For SrSe (rock salt), we look for the strain along [110] under uniaxial stress that gives a minimum direct gap of 2.57 eV within 0.01 eV, using PBE calculations in FLEUR. A relaxation with PBEsol precedes these calculations and fixes the structures. The setup permits runs at -2.4, -1.6, -0.8 and 0 %. No intermediate or further settings enter the calculation.

At -0.8 %, the first calculation yields 2.68 eV.

Too high. A single run gives no direction, so we add a run at 0 %, which yields 2.73 eV.

Drawing a straight line through the last two results, we expect the target at about -2.56 %. The run at -2.4 %, the nearest setting, yields 2.58 eV.

That meets the tolerance, so no further run is needed.